The task: find the biaxial strain in the (001) plane at which TaW2MoP4 (Cm) has a volume per atom of 14.82 Å³, give or take 0.02 Å³. Calculations with PBEsol, run in VASP, will answer it. Keep in mind that runs can only be done at the following settings: -0.8, 0, +0.8 and +1.6 %.

Our first try is at 0 %, and it gives 14.52 Å³. So far the value is too low. Since stretching a crystal usually gives it more volume, the next setting should lie on the side this points to, so we try +1.6 %. It gives 14.83 Å³.

That is within the tolerance of the target, so the search is finished. To hit 14.82 Å³ exactly, interpolation between the runs points to a setting of about +1.548 %.